The question is which of 8 crystals that contain indium has a basal-plane lattice thermal conductivity at 300 K of 14.26 W/(m K), to within 0.50 W/(m K). To answer it, we calculate the basal-plane lattice thermal conductivity at 300 K candidate by candidate, using r2SCAN in VASP 6.6.1.

Earlier calculations give us the transverse speed of sound of every candidate, listed here:

```
candidate   structure  transverse speed of sound (km/s)
AlGaIn2As4      P-4m2                             2.678
InAlSb2           R3m                             2.336
AlGaIn2Sb4      P-4m2                             2.283
In2SbAs         P-4m2                             2.102
AlIn2As3         P3m1                             2.571
GaIn2As2P       I-4m2                             2.628
In2AsP           P3m1                             2.463
AlIn2Sb3         P3m1                             2.214
```

Earlier results tell us something useful about crystals that contain indium: when the transverse speed of sound is higher, the basal-plane lattice thermal conductivity at 300 K is mostly higher as well. This guides which candidate we pick. The first candidate is AlIn2As3, which gives 21.36 W/(m K). The value is above the target. We move to a lower transverse speed of sound and pick InAlSb2, with 2.336 km/s, which gives 19.73 W/(m K). Too high. So we look for a lower transverse speed of sound and choose AlIn2Sb3, at 2.214 km/s. Its result is 14.73 W/(m K). This crystal matches the target of 14.26 W/(m K), so we are done after three runs.